# Tuning the mean nearest-neighbour distance of Mg2GaAgTe4 (I-42m) by means of the strain along [001] under uniaxial stress

The aim here is to find the strain along [001] under uniaxial stress at which Mg2GaAgTe4 (I-42m) has a mean nearest-neighbour distance of 2.7040 Å, within 0.0007 Å, using HSE06 calculations in the unnamed plane-wave code. The permitted settings are fixed at 0, +1.5, +3 and +4.5 %, and no other values can be requested.

At 0 %, the initial run yields 2.6994 Å. Because stretching a crystal usually moves its atoms apart and the current value is too low, the workflow selects +3 % as the next setting. It returns 2.7056 Å. With the target bracketed by 0 % and +3 %, the search continues at +1.5 %. The result is 2.7022 Å. No setting meets the tolerance. The target of 2.7040 Å lies between the results for the neighbouring settings +1.5 % and +3 %, but neither is close enough. The nearer is +3 %, at 2.7056 Å. A straight line between the two results reaches the target at about +2.3 %.